We used VASP with HSE06 to work out which pressure gave GaSb (zinc blende) a minimum direct gap of 1.90 eV, allowing 0.05 eV either way. The geometries came from an earlier relaxation with PBEsol. Only the settings 0, 4, 6 and 8 GPa are admissible for the calculations.

Our first try was at 6 GPa, which came out at 1.71 eV.

Since the result was too low and one run said nothing about the direction, the next run went at 8 GPa. It came out at 1.92 eV.

So we had hit the target within the tolerance and stopped.

By interpolation between the runs, the setting for exactly 1.90 eV was about 7.81 GPa.